### Search among crystals of space group P4/mmm for a target shear modulus

The shear modulus of 11 crystals of space group P4/mmm is calculated one candidate at a time, with LDA in VASP 6.6.1, until one reaches 33.55 GPa within 4.00 GPa.

Earlier calculations provide the volume per atom listed below for each candidate.

\begin{tabular}{lr}
\hline
candidate & volume per atom (Å³) \\
\hline
NbAlPb2O6 & 11.86 \\
NbAlRu2 & 14.12 \\
AuPd & 15.36 \\
Sr2TiMnO6 & 10.97 \\
Li5AlTeN2 & 14.37 \\
Li5GaTeN2 & 14.77 \\
ScTiN2 & 9.92 \\
K4SeS & 32.86 \\
Li5InTeN2 & 15.65 \\
FeCo2Ni & 10.14 \\
K2TaNbSe6 & 25.19 \\
\hline
\end{tabular}

For crystals of space group P4/mmm, earlier results link a larger volume per atom to a lower shear modulus in most cases. The choice follows this rule.

K4SeS is calculated first and gives 9.92 GPa. The result lies below the target, so K2TaNbSe6 is tried next, as its volume per atom is smaller (25.19 Å³). It gives 31.92 GPa. That is close enough to the target, and this crystal is the one looked for.